# The biaxial strain in the (001) plane needed for a target strain normal to the plane in AlF3 (ReO3 type)

For AlF3 (ReO3 type) we search for the biaxial strain in the (001) plane that gives a strain normal to the plane of 0.5 % within 0.1 %. Each run is an LDA calculation in Quantum ESPRESSO. Only -2, -1, +1 and +2 % are available as settings for a run.

Starting point: +2 %, which gives −0.5 %. Our last value was too low, and since a crystal that is stretched in a plane usually gets thinner across it, we know where to look next. The run at −1 % gives 0.2 %. Drawing a straight line through the last two points puts the target near −2.3 %. So we go to −2 %, which gives 0.5 %. That meets the target of 0.5 % within the tolerance, so no further runs are needed.